# Search over pressure for a target mean nearest-neighbour distance in PbTe (rock salt)

Using VASP 6.6.1 with PBEsol, we look for the pressure at which the mean nearest-neighbour distance of PbTe (rock salt) comes to 3.1571 Å, to within 0.0030 Å. At settings other than 0, 1, 2 and 3 GPa, no runs can be done.

At 0 GPa, the first run gives 3.2212 Å. It is known that pressure usually brings the atoms closer together. With the current value too high, that points to 1 GPa, and the run there gives 3.1984 Å. From the last two results, a straight line suggests roughly 2.8 GPa. The nearest choice is 3 GPa, which gives 3.1591 Å. The target of 3.1571 Å is met within the tolerance, and the search is complete after three runs.